At which share of Se replaced by S does the band gap of ZrSe2 (CdI2 type) come to 0.75 eV, within 0.03 eV? We answer this with rev-vdW-DF2 calculations in VASP. Runs are possible only at 0, 25, 50, 75 and 100 %.

We start at 50 % and obtain 0.30 eV. This is too low, and one run does not show which way to go, so a second run follows at 0 %. It gives 0.16 eV. Wrong direction. We switch to the other side, 75 %, and get 0.45 eV. The last step went the right way but not far enough, so the next run is at 100 %, further on. It gives 0.74 eV. This is close enough to the target, and the search ends after four runs.